Task: among 12 crystals of two elements, find one whose density is 6.554 g/cm³, within 0.300 g/cm³. Candidates are computed one after another. We use PET-OMAD-S in UPET 0.3.1. The table below lists the known mean atomic mass of each candidate.

| candidate | structure | mean atomic mass (u) |
|---|---|---|
| AgSe3 | Im-3m | 86.20 |
| ZrAs | rock salt | 83.07 |
| AlCu2 | I4/mmm | 51.36 |
| GaCu | CsCl type | 66.63 |
| LaCu | CsCl type | 101.23 |
| Nb2N | P-31m | 66.61 |
| LaSi | Pnma | 83.50 |
| PdRu | P-6m2 | 103.75 |
| PdRh3 | Cu3Au type | 103.79 |
| NbP | NiAs type | 61.94 |
| ZrO2 | fluorite | 41.07 |
| Si7Sn | P-43m | 39.41 |

Earlier results for crystals of two elements show a pattern. Those with a higher mean atomic mass mostly have a higher density. This guides the choice.

First candidate: LaCu, with a density of 7.343 g/cm³.

Too high. The next candidate needs a lower mean atomic mass. We take AgSe3, at 86.20 u. The result is 7.016 g/cm³.

Draw a straight line through the last two points. It meets the target near a mean atomic mass of 64.96 u. Nb2N is closest, at 66.61 u, and yields 8.371 g/cm³.

This result of Nb2N runs against the guide. So the mean atomic mass is not the only thing that counts. We go on with the search. Since the result lies above the target, we turn to a crystal with a lower mean atomic mass. This is AlCu2, at 51.36 u, and it gives 6.973 g/cm³.

The linear estimate from the last two results is a mean atomic mass of about 46.79 u. The closest remaining candidate is ZrO2, with 41.07 u. Its result is 6.312 g/cm³.

This crystal fits. The search is complete after five runs.